For TiSi (Cmmm), the volume per atom is to be brought to 13.578 Å³, within 0.040 Å³, by varying the biaxial strain in the (001) plane. Calculations with LDA in CP2K supply the values. Only the settings -1.5, 0, +1.5 and +3 % can be computed.

Run one is made at 0 % and gives 13.794 Å³. The current result is too high, and stretching a crystal usually gives it more volume. This points to −1.5 % as the next setting. The run there gives 13.559 Å³. This is within the tolerance, and the search ends. For exactly 13.578 Å³, interpolation between the runs suggests a setting of about −1.38 %.